We look for the biaxial strain in the (010) plane that brings the strain normal to the plane of Be3HgSe2S2 (Pmm2) to −0.840 %, within 0.100 %, using r2SCAN calculations in VASP 6.6.1. Runs are possible only at the following settings: -2, -1, +1 and +2 %.

At −1 % the first run gives 0.665 %. +1 % is chosen next, because the value is too high and a crystal that is stretched in a plane usually gets thinner across it. It gives −0.613 %. The change was in the right direction but too small, so the next run is further on, at +2 %. It gives −1.166 %. The search ends without a match. Between +1 % and +2 % the result passes through −0.840 %, but neither run falls within the tolerance. +1 % comes closest with −0.613 %, and a straight line between the two results suggests about +1.4 %.

In order, the runs were as follows.

```
strain (%)  normal strain (%)
−1                      0.665
1                      −0.613
2                      −1.166
```